Target: a minimum direct gap of 2.62 eV, within 0.06 eV, among 9 films that contain sulfur. Each candidate is calculated separately with PBE in Quantum ESPRESSO. The table lists the mean nearest-neighbour distance of each candidate, known from previous calculations.

| candidate | crystal structure | film | mean nearest-neighbour distance (Å) |
|---|---|---|---|
| AgBiS(010) | Pnma | 6.6 Å | 2.477 |
| ZnS(11-20) | wurtzite | 7.7 Å | 2.294 |
| SnS(110) | Pnma | 9.5 Å | 2.556 |
| Cd4Se3S(010) | Cm | 4.3 Å | 2.546 |
| Pb4TeS3(100) | C2/m | 21.3 Å | 2.864 |
| Zn2Cd3Se3S2(010) | Cm | 6.2 Å | 2.436 |
| Cd2SeS(11-20) | P3m1 | 4.3 Å | 2.516 |
| Hg5Te2Se2S(11-20) | R3m | 6.8 Å | 2.662 |
| PbS(001) | rock salt | 6.0 Å | 2.700 |

Guide for the choice: in earlier results for films that contain sulfur, those with a larger mean nearest-neighbour distance mostly have a smaller minimum direct gap.

Starting with PbS(001), the calculated minimum direct gap is 1.66 eV. The result is below the target, so the next candidate should have a smaller mean nearest-neighbour distance. AgBiS(010) has 2.477 Å and comes out at 0.73 eV. Against the rule of thumb, AgBiS(010) moved away from the target. Mean nearest-neighbour distance is a guide, not the whole story. Since the value falls short of the target, I took ZnS(11-20), whose mean nearest-neighbour distance is smaller at 2.294 Å. The result was 2.64 eV. This result fits, so this crystal is the answer and the search ends.